Dependence of the volume per atom of WMoSe3S (P3m1) on strain along [11-20] under uniaxial stress

For WMoSe3S (P3m1), the strain along [11-20] under uniaxial stress is sought that gives a volume per atom of 19.01 Å³ to within 0.02 Å³. Each setting is evaluated with GFN1-xTB in tblite 0.8.0. Calculations are available only at -1, 0, +1 and +2 %, so the question can be answered only for these settings.

For the first run, at 0 %, the value obtained is 18.73 Å³.

It is known that stretching a crystal usually gives it more volume. With the current value too low, the search therefore continues at +1 %, where the result is 18.86 Å³.

According to a linear estimate from the last two runs, the target lies at about +2.2 %. A run at the nearest available setting, +2 %, gives 19.00 Å³.

This lies within the tolerance, and the search ends.